# Finding the share of O replaced by S at which HfTi3O8 (Cmmm) reaches a target lattice parameter c

For HfTi3O8 (Cmmm), we searched for the share of O replaced by S yielding a lattice parameter c of 6.1748 Å within 0.0300 Å, with each run calculated at the PBE level in GPAW. Runs can be carried out only at 0, 25, 50, 87.5 and 100 %, with no intermediate settings.

We began at 50 %, which yields 6.2577 Å.

With the value above the target and only one point available, we added a run at 25 %, which yields 6.1892 Å. With this result inside the tolerance, the search stops, having taken two runs in total.